Finding a target ionisation energy among films that contain selenium

We search among 10 films that contain selenium for one with an ionisation energy of 6.131 eV. A difference of 0.050 eV is allowed. Each candidate is calculated in turn with HSE06 in VASP.

We already have the band gap for all candidates from earlier calculations. They are listed below.

| candidate | crystal structure | film | band gap (eV) |
|---|---|---|---|
| Zn4CdTeSe4(11-20) | R3m | 6.1 Å | 2.6 |
| SnPb4TeSe4(010) | R3m | 8.7 Å | 1.4 |
| SrAlGaSe4(100) | P4/nbm | 3.8 Å | 3.4 |
| Cu2SiSeS2(010) | Imm2 | 22.0 Å | 1.4 |
| Pb3TeSe2(110) | P2/m | 7.6 Å | 1.2 |
| CuBSe2(110) | I-42d | 9.3 Å | 2.2 |
| CdSn4Se5(100) | I4/m | 9.3 Å | 1.0 |
| MgSnPbSe3(11-20) | P3m1 | 8.3 Å | 1.9 |
| SrAgBiSe3(010) | P2_1/m | 10.4 Å | 2.2 |
| Ba2HfSe4(100) | I4/mmm | 12.8 Å | 1.4 |

Among films that contain selenium, a larger band gap mostly goes with a higher ionisation energy. Earlier results show this. It guides our choice. We begin with Ba2HfSe4(100) and obtain 4.888 eV. The value is below the target. Next comes Zn4CdTeSe4(11-20), whose band gap is larger at 2.6 eV. The result is 6.104 eV. That is close enough. Zn4CdTeSe4(11-20) gives 6.104 eV, which matches the target of 6.131 eV.